At what biaxial strain in the (001) plane does the minimum direct gap of TiO2 (I4_1/amd) reach 2.34 eV, within 0.01 eV? Calculations with LDA in CP2K 2026.2 were used to find out. Calculations are available only at the following settings: -1.6, -0.8, 0, +0.8 and +1.6 %.

The first run, at +1.6 %, gives 2.30 eV.

The first run sat at one end of the available settings and its value came out too low. That leaves only the settings on one side, so the next run uses +0.8 %, which gives 2.34 eV. That is close enough to the target of 2.34 eV, and the search ends.